Calculations with PBE+D3 in CP2K were made to find at which strain along [0001] under uniaxial stress the band gap of AlGaSbAs (R3m) would come to 0.369 eV, with a tolerance of 0.004 eV. The crystal structures had been relaxed beforehand with PBEsol. No settings other than 0, +0.5, +1 and +1.5 % could be used for the runs.

The search began at 0 %, where the value came out at 0.423 eV.
The first run used the extreme setting at one end of the available range, and its value was already too high. Only settings on one side of it could therefore bring the value down, and the next run used +0.5 %, which gave 0.399 eV.
The last two runs, joined by a straight line, pointed to about +1.13 %. The next run was therefore made at +1 %, the nearest setting available, and gave 0.371 eV.
This met the target: at +1 %, the value was 0.371 eV, after three runs in all.